The search covers 13 crystals that contain indium. Target: a volume per atom of 15.4 Å³, within 0.7 Å³. Each candidate is calculated in turn, with PBE in VASP. Each candidate's mean atomic mass is listed below. No calculation is needed for it.

```
candidate	structure	mean atomic mass (u)
In5Sb3P2	R3m	100.1
Cr3In2Fe3	P-6m2	69.1
AlIn3As2N2	P3m1	68.7
In5SbAs2P2	Imm2	90.8
LuGaIn2O6	P-6m2	57.0
Sc2InBN4	Cm	33.9
In3Au	P4/mmm	135.4
La3InSi	Pm-3m	111.9
Na2In3Pb3	Pmmm	126.5
AlGaIn4As5P	Cm	80.1
Na2InCuP2	P-4m2	47.7
In5CuSe4S4	Cmm2	77.3
AlInAsN	R3m	57.7
```

Among crystals that contain indium, a higher mean atomic mass mostly goes with a larger volume per atom. Earlier results show this. The choice of candidate follows it.

First up: In5Sb3P2, with a calculated volume per atom of 32.3 Å³. The result exceeds the target. So the search moves to a lower mean atomic mass, picking Na2InCuP2 (47.7 u). The result is 20.3 Å³. That is too high. The next candidate has a lower mean atomic mass: Sc2InBN4, at 33.9 u. It gives 14.4 Å³. The search ends without a match. Based on the results so far and the rule that guided the search, the wanted crystal should have a mean atomic mass between 33.9 u and 47.7 u. No untried candidate falls in that range. The closest result was that of Sc2InBN4, at 14.4 Å³.